The question is which of 13 crystals that contain sulfur has an effective electron mass of 0.399 mₑ to within 0.020 mₑ. The effective electron mass is obtained candidate by candidate from optB88-vdW calculations in SIESTA 5.4.2.

We begin from the band gaps obtained in earlier calculations, shown for each candidate in the table that follows.

```
candidate   structure  band gap (eV)
BaS         rock salt          2.329
LiLu4ScS8       F-43m          1.924
SnS              Pnma          0.969
WS2          P6_3/mmc          0.995
GaInS2          P-6m2          0.711
Ga3InSe2S2       P3m1          0.655
Zn5SeS4         I-4m2          1.811
Bi4Te3Se2S         Pm          0.569
NaLi2Bi3S6       C2/m          1.420
Zn6Te2Se3S       P3m1          0.376
KPH2SO3            Cm          4.574
WS2               R3m          1.020
MnBi2S4          R-3m          0.861
```

Within crystals that contain sulfur, those with a larger band gap have in earlier results mostly shown a larger effective electron mass, so the band gap serves as a guide when choosing among the candidates.

Beginning with NaLi2Bi3S6, we find an effective electron mass of 0.258 mₑ. As this falls short, the next choice is BaS, whose band gap of 2.329 eV is larger, and its result is 0.411 mₑ. This crystal satisfies the target of 0.399 mₑ, which ends the search.